Target: a transverse speed of sound of 2.10 km/s, within 0.04 km/s. The candidates are 9 crystals of space group Cm. Their transverse speed of sound is calculated one by one with Stillinger-Weber in LAMMPS 22 Jul 2025. Each candidate already has a calculated volume per atom. The values are as follows.

```
candidate     volume per atom (Å³)
Hg5SeS4                      25.69
Zn3Cd2Te3Se2                 28.03
Zn5SeS4                      20.52
Zn3CdTeSeS2                  23.94
ZnCdHg4Se6                   27.11
Zn4TeS3                      22.20
Zn2CdHg3Te6                  31.87
ZnHg3Se4                     26.70
Cd5SeS4                      25.38
```

Among crystals of space group Cm, a larger volume per atom mostly goes with a lower transverse speed of sound. Earlier results show this. The choice of candidate follows from it.

The search starts with Zn2CdHg3Te6. The result is 1.57 km/s. The value falls short. A smaller volume per atom should help. Zn3Cd2Te3Se2 has 28.03 Å³ and gives 2.12 km/s. This is the crystal sought. The search is complete.